**Target transverse speed of sound among crystals that contain hafnium**

This page records a search among 13 crystals that contain hafnium for a transverse speed of sound of 4.262 km/s, within 0.070 km/s. Each candidate is calculated in turn with PET-OMat-S in UPET 0.3.1.

The table below gives the known mean atomic mass of every candidate.

```
candidate	structure	mean atomic mass (u)
YHfNbAl	Pmm2	96.8
HfV7N8	P2/m	40.4
HfW2Si6	C2/m	79.4
Hf2TaC3	P-3m1	95.7
Hf3V2CN4	R-3m	70.5
HfSe2	Pca2_1	112.1
Hf2VO6	P-3m1	56.0
YHf3Mn3Ge6	P6mm	94.2
ZrHfTi4V2Si8	Cmmm	49.2
ZrHfTaN3	P-3m1	82.1
Hf3MoN4	Cmmm	85.9
HfNb4C2N3	R3m	61.6
ZrHfGe2O8	P422	45.2
```

For crystals that contain hafnium, earlier results indicate that the transverse speed of sound is mostly lower when the mean atomic mass is higher. This trend was applied when selecting candidates. The first candidate is ZrHfGe2O8, for which 3.268 km/s is obtained. With the result below the target, HfV7N8 is calculated next, as its mean atomic mass of 40.4 u is lower. This yields 4.226 km/s. With this, the sought crystal is found, and no further candidates were calculated.